Selecting crystals that contain yttrium by formation energy

Calculations with r2SCAN+rVV10 in the unnamed plane-wave code, done one candidate at a time, are used to find which of 11 crystals that contain yttrium has a formation energy of -1.582 eV/atom within 0.090 eV/atom.

Known values of the mean nearest-neighbour distance from earlier calculations are collected for all candidates here.

| candidate | structure | mean nearest-neighbour distance (Å) |
|---|---|---|
| Y2TiSiO7 | Cm | 1.7996 |
| YAl3O6 | R3 | 1.8996 |
| Y2Cl3F3 | P-6m2 | 2.5444 |
| LiYS2 | I-42d | 2.5110 |
| Y2HfSiO7 | Cm | 1.8473 |
| Y2ZrSiO7 | Cm | 1.8526 |
| Y2ScGaN4 | R3m | 2.2937 |
| LaYGa2O6 | I-42m | 2.0422 |
| Y4Ni3PtSb4 | P-43m | 2.7513 |
| YSc3AlN5 | R3m | 2.2271 |
| Y5Sc3In4N12 | I-4m2 | 2.3024 |

For crystals that contain yttrium, earlier results show that the formation energy is mostly higher where the mean nearest-neighbour distance is larger. This rule guides which candidate comes next.

The search opens with Y5Sc3In4N12, whose formation energy comes out as -1.369 eV/atom. With the result too high, YSc3AlN5 is chosen for its smaller mean nearest-neighbour distance of 2.2271 Å. It returns -1.964 eV/atom. On a straight line through the previous two results, the target falls at a mean nearest-neighbour distance of about 2.2754 Å. Next is Y2ScGaN4 (2.2937 Å), giving -1.560 eV/atom. With this result, the crystal sought has been found, and the search stops after three runs.